Maximum atomic spin moment among crystals that contain gadolinium

Our aim was to find a candidate among 16 crystals that contain gadolinium with a maximum atomic spin moment within 0.008 μB of 6.960 μB. The calculations were done one crystal at a time in the unnamed code with PBE.

The table below lists the mean nearest-neighbour distance of each candidate, taken from earlier calculations.

| candidate | structure | mean nearest-neighbour distance (Å) |
|---|---|---|
| GdGaO3 | R3c | 2.035 |
| GdYP2 | R-3m | 2.847 |
| LaGdGe2Sn2 | Pmm2 | 2.858 |
| GdPd2P2 | I4/mmm | 2.502 |
| LaGd3O6 | Pm | 2.320 |
| KGdRu2S6 | P4/mmm | 2.491 |
| GdScSi2 | Amm2 | 2.674 |
| GdAl7Au3 | R-3c | 2.658 |
| GdV2BiO8 | I-4m2 | 1.836 |
| Gd2O3 | Ia-3 | 2.305 |
| GdYAs2 | R-3m | 2.925 |
| GdTaO4 | P2/c | 1.995 |
| Gd2O3 | R-3c | 2.287 |
| La3GdPt4Bi4 | P-43m | 2.979 |
| GdLuIn2 | Heusler | 3.252 |
| GdMnO3 | R-3c | 2.051 |

Previous results for crystals that contain gadolinium suggest that the mean nearest-neighbour distance and the maximum atomic spin moment tend to rise together: a larger mean nearest-neighbour distance mostly means a larger maximum atomic spin moment. We let this guide our choice.

We started with Gd2O3 (R-3c), which gives 6.789 μB. Since this is too low, the next candidate should have a larger mean nearest-neighbour distance. We chose La3GdPt4Bi4 (2.979 Å) and got 6.958 μB. That is close enough, so this is the one.